# Search for a target formation energy among crystals that contain aluminium

Calculations with PBE in VASP, carried out for one candidate at a time, are used to find which of 17 crystals that contain aluminium has a formation energy of −2.0964 eV/atom within 0.0900 eV/atom.

Each candidate's mean nearest-neighbour distance has been determined in earlier calculations. The values are as follows.

| candidate | mean nearest-neighbour distance (Å) |
|---|---|
| TiAlCoMo (F-43m) | 2.661 |
| La2YAlO6 (R-3) | 2.068 |
| AlInCdO4 (R3m) | 2.018 |
| TiAl2PbO6 (R32) | 1.926 |
| TaAl2Ru3 (P4/mmm) | 2.644 |
| Al6Ni3Ag (P-3m1) | 2.493 |
| Al2InCuO4 (P-6m2) | 1.962 |
| TiAlCu2 (P4/mmm) | 2.663 |
| AlAgMo2O8 (P2) | 1.871 |
| AlGa4P5 (Cm) | 2.382 |
| AlFe2Co4Ge (P4/nmm) | 2.465 |
| ZnAlAu (half-Heusler) | 2.632 |
| YAlNi (P-62m) | 2.696 |
| Al3CuPtRh (P4mm) | 2.613 |
| Nb3AlPtMo3 (R3) | 2.597 |
| AlGaAsN (Pmm2) | 2.115 |
| YSc2AlN4 (C2/m) | 2.207 |

For crystals that contain aluminium, previous results show a higher formation energy in most cases where the mean nearest-neighbour distance is larger. This relation directs the search. Calculated first, TiAlCoMo has a formation energy of −0.0346 eV/atom. Since the result is too high, Al2InCuO4 is chosen next for its smaller mean nearest-neighbour distance (1.962 Å). Its calculation yields −2.1099 eV/atom. This crystal thus meets the target of −2.0964 eV/atom within the tolerance and ends the search after two runs.